The goal is a bulk modulus of 249 GPa, to within 5 GPa, among 13 crystals of space group Cmmm that contain nitrogen. Candidates are calculated one after another with PET-OMat-S in UPET 0.3.1. Table: formation energy of each candidate, from earlier calculations.

```
candidate  formation energy (eV/atom)
ScInN2                        −0.8134
ZrHfNb2N4                     −1.3710
Sc2AlInN4                     −1.1244
Sc3GaN4                       −1.4528
Hf3MoN4                       −1.4398
ZrHf2VN4                      −1.5873
Mn2Co2N                       −0.1196
ZrHf2TaN4                     −1.5972
YInN2                         −0.7648
YSc3InN5                      −1.4203
Sc4AlGaN6                     −1.4508
Cd2Co2N                        0.3362
Zr2AlInN4                     −0.9255
```

In earlier results for crystals of space group Cmmm that contain nitrogen, formation energies and bulk moduli mostly move in opposite directions: a higher formation energy, a lower bulk modulus. The selection follows this trend. We start with Sc4AlGaN6 and obtain 194 GPa. Too low, so next comes a crystal with a lower formation energy: ZrHf2TaN4, at −1.5972 eV/atom. It gives 271 GPa. A straight line through the last two results puts the target at a formation energy of about −1.5554 eV/atom. Nearest among the rest is ZrHf2VN4 (−1.5873 eV/atom), which gives 249 GPa. ZrHf2VN4 meets the target with 249 GPa, after three runs.